### Searching among crystals that contain hafnium for a target formation energy

Here we search 12 crystals that contain hafnium for a formation energy of -3.171 eV/atom within 0.090 eV/atom. We run LDA calculations in VASP, one candidate after the other.

The following table gives the mean nearest-neighbour distance for each candidate, as obtained in earlier calculations.

| candidate | mean nearest-neighbour distance (Å) |
|---|---|
| Hf2TeSeS2 (P3m1) | 2.60 |
| HfCuN2 (P3m1) | 1.98 |
| HfN (rock salt) | 2.23 |
| HfTiV2O8 (Imm2) | 1.89 |
| ZrHfTaN3 (P3m1) | 2.21 |
| HfVSi2 (Pmn2_1) | 2.47 |
| Hf3Ga2Cu4 (P-62m) | 2.49 |
| Hf2W (Cmmm) | 2.79 |
| HfTiPd2O6 (R3) | 2.00 |
| HfSnS3 (Pnma) | 2.52 |
| Zr2HfC3 (I4/mmm) | 2.30 |
| HfV2W3 (Cmmm) | 2.59 |

The search is guided by a trend seen in earlier results for crystals that contain hafnium, where a larger mean nearest-neighbour distance mostly goes with a higher formation energy. We start with ZrHfTaN3. Its formation energy is -1.917 eV/atom. Too high. We therefore choose HfTiV2O8, with a smaller mean nearest-neighbour distance of 1.89 Å, and obtain -3.177 eV/atom. This result agrees with -3.171 eV/atom within the tolerance, and the search ends with this crystal after two runs.